## The pressure at which Ga2In3As2P3 (R3m) attains a chosen change in volume per atom

The aim here is to find the pressure at which Ga2In3As2P3 (R3m) has a change in volume per atom of −6.091 % to within 0.200 %. We address this with SevenNet-0 in SevenNet 0.13.0. Runs are available at 1, 2, 3 and 4 GPa and at no other settings.

Our first calculation was done at 2 GPa. It yields −3.267 %. The value lies above the target. With only one point we cannot tell the direction, so we tried 1 GPa next and obtained −1.726 %. A straight line through the last two runs reaches the target at about 3.8 GPa. The nearest available setting is 4 GPa, which gives −5.964 %. That result lies within the tolerance, and no further runs were needed. The search took three runs in total.